The question here is which of 12 crystals that contain aluminium has a bulk modulus of 110 GPa, within 6 GPa. The bulk modulus is calculated with PBEsol in VASP, one candidate at a time.

The table below lists the formation energy of each candidate, taken from earlier calculations.

| candidate | formation energy (eV/atom) |
|---|---|
| Al3GaSb3As (Amm2) | −0.15 |
| TaAlCuPt (F-43m) | −0.41 |
| Al2Cu (CdI2 type) | −0.10 |
| Sc2AlN3 (I4/mmm) | −1.74 |
| Al2AsN (P-4m2) | −0.61 |
| MgAl4 (P-1) | 0.01 |
| Ti3AlN4 (Pm-3m) | −1.70 |
| Al4Sb2AsP (I-4) | −0.28 |
| AlNiCuIr (Pmmm) | −0.39 |
| Al2BSbP2 (P3m1) | −0.23 |
| Al2CoNi (P4/mmm) | −0.64 |
| YAlO3 (P3m1) | −3.11 |

In earlier results for crystals that contain aluminium, the bulk modulus was mostly lower when the formation energy was higher. The next candidate is chosen with this in mind. The search begins with Sc2AlN3, and the result is 217 GPa. Since the result exceeds the target, the next choice is TaAlCuPt, whose formation energy of −0.41 eV/atom is higher. It yields 204 GPa. The value is too high, which points to a higher formation energy. The next choice, Al2Cu at −0.10 eV/atom, yields 105 GPa. That matches the target of 110 GPa, so this crystal is the one sought.